Among 13 crystals of space group Pm, we look for one whose shear modulus comes to 84.2 GPa, allowing 4.0 GPa either way. We calculate the shear modulus with PET-MAD-S 1.6 in UPET 0.3.1, one crystal at a time. Earlier calculations give us the volume per atom of every candidate. These values are collected in the following table.

```
candidate	volume per atom (Å³)
ZrHf5N4	14.0
ScInN2	11.9
Zr3NbSi2Ge2	17.6
ZnCdHg2S4	24.2
Ga3Au2Ir2Sn3	19.6
Si8GeSnC10	11.1
ZnCd3SeS3	24.6
Hf2TiTaSi8	15.2
NbAl3Cu3Mo	14.2
ScAlGa2N4	11.9
Ti3NbSi4	14.9
In3Ag3PbSb	24.4
Ca4Cl5F3	19.6
```

Earlier results for crystals of space group Pm show that those with a larger volume per atom mostly have a lower shear modulus. We can use this to guide our choice among the candidates. We start with ZrHf5N4, whose shear modulus comes out as 115.5 GPa. Since the value exceeds the target, the next candidate should have a larger volume per atom. The calculation for Hf2TiTaSi8, whose volume per atom is 15.2 Å³, gives 95.3 GPa. To bring the value down, a crystal with a larger volume per atom is needed. Zr3NbSi2Ge2, with a volume per atom of 17.6 Å³, gives 81.8 GPa. This falls within the tolerance, so the search is complete after three runs, and this crystal is our answer.